## Finding the biaxial strain in the (0001) plane at which ScAlO3 (R3c) reaches a target band gap

Task: find the biaxial strain in the (0001) plane that gave ScAlO3 (R3c) a band gap of 4.57 eV, to within 0.02 eV. The calculations were done with PBE in Quantum ESPRESSO. Runs could be carried out only at 0, +1, +2 and +3 %, so the search was restricted to these settings.

The first run, at 0 %, gave 4.69 eV. With the first run at the end of the available range and its result too high, every remaining candidate lay on one side. We took +1 % next and obtained 4.56 eV. This was within the tolerance of the target, and the search ended after two runs.